**Searching among films that contain gallium for a crystal with a chosen electron affinity**

Among 13 films that contain gallium, the aim is to find a crystal with an electron affinity of 4.796 eV, within 0.040 eV. Each candidate is calculated in turn, using PBE in VASP 6.6.1.

Each candidate's band gap has been calculated before, and the table below summarizes these results.

```
candidate          crystal structure                    film  band gap (eV)
Al2GaAs2N(100)                  Imm2                   7.6 Å          1.336
Al3GaIn2N6(10-10)               P31m                  14.8 Å          1.274
GaSb(10-10)                 wurtzite                   7.6 Å          0.534
Ga5As2P3(11-20)                  R3m                   5.9 Å          0.443
AlGa2N3(010)                    Imm2                   9.5 Å          1.940
Al2GaP3(010)                    Imm2                  17.5 Å          1.199
LiGaTe2(110)                   I-42d                   9.1 Å          1.815
Al2GaIn2P5(010)                   Cm                   4.0 Å          2.015
AlGaPN(11-20)                    R3m                   7.1 Å          0.973
CaGa2GeTe(11-20)              P6_3mc                   4.2 Å          0.660
GaIn2As3(11-20)                 P3m1                   8.6 Å          0.864
GaInN2(11-20)                    R3m                  10.2 Å          0.624
Al2GaAs3(100)                      –  8 Å, As at the surface          1.143
```

In earlier results for films that contain gallium, crystals whose band gap is larger mostly have an electron affinity that is smaller, which serves as a guide for the selection. The first candidate is AlGaPN(11-20), whose electron affinity comes out as 4.431 eV. This is too low, so the next candidate should have a smaller band gap. The choice is Ga5As2P3(11-20), whose band gap is 0.443 eV, and it gives 4.800 eV. This crystal satisfies the target within the tolerance, which ends the search after two runs.